Searching crystals of the CsCl type that contain ruthenium for a target elastic constant C12

This search goes through 9 crystals of the CsCl type that contain ruthenium looking for an elastic constant C12 of 185.93 GPa within 2.00 GPa. The elastic constant C12 of each candidate comes from a separate PBE calculation in VASP. The table below lists the formation energy of each candidate, taken from earlier calculations.

```
candidate	formation energy (eV/atom)
GaRu	-0.269
ZrRu	-0.647
FeRu	0.178
MnRu	0.022
ScRu	-0.506
AlRu	-0.647
RuGe	-0.225
RuSi	-0.626
HfRu	-0.795
```

The search draws on a trend seen in earlier results for crystals of the CsCl type that contain ruthenium: a higher formation energy mostly comes with a higher elastic constant C12.

To begin, we calculate GaRu and obtain 156.90 GPa. Below target. Going to a higher formation energy, we calculate MnRu (0.022 eV/atom) and get 168.19 GPa. Since we fell short, the next choice is FeRu, with a higher formation energy of 0.178 eV/atom. Its result is 185.72 GPa. This is the crystal we were looking for, and the search ends here.